Question: which of these 12 crystals of two elements reaches a band gap of 0.982 eV, within 0.100 eV? We answer it with B3LYP in the unnamed code, one candidate per run. The crystal structures were relaxed beforehand with another method, PBEsol. The table below lists the known mean atomic mass of each candidate.

```
candidate	structure	mean atomic mass (u)
WO3	P6/mmm	58
PbSe	rock salt	143
PbS	rock salt	120
ZnS	P6_3mc	49
ZnS	wurtzite	49
SnO2	I-42d	50
TiO2	I4_1/amd	27
PbTe	rock salt	167
Ge3N4	I-43d	39
SnO2	I4_1/amd	50
ZrO2	Pnma	41
V3As	Pm-3n	57
```

For crystals of two elements, earlier results show that a higher mean atomic mass mostly goes with a smaller band gap. We use this to pick the next candidate. The search begins with ZnS (wurtzite), which gives 3.815 eV. The value is above the target. So the next crystal should have a higher mean atomic mass. PbS has 120 u, and it gives 1.133 eV. The result is too high, so we go to a higher mean atomic mass. The next candidate is PbSe (mean atomic mass 143 u). We get 1.026 eV. This value is close enough to 0.982 eV. We have found our crystal.